## The share of Ga replaced by Si at which CaGa4 (C2/m) reaches the wanted volume per atom

In this part we want to find the share of Ga replaced by Si at which the volume per atom of CaGa4 (C2/m) reaches 20.283 Å³, within 0.070 Å³. To answer this we ran calculations with PBE in CP2K 2026.2. Only the settings 0, 25, 50 and 75 % were possible for the runs.

We started at 0 % and got 20.907 Å³.

The value from the first run, at the extreme setting, was too high. With only one direction left to go, we moved on to 50 %. This run gave 20.239 Å³.

This meets the target of 20.283 Å³ within the tolerance, which ends the search.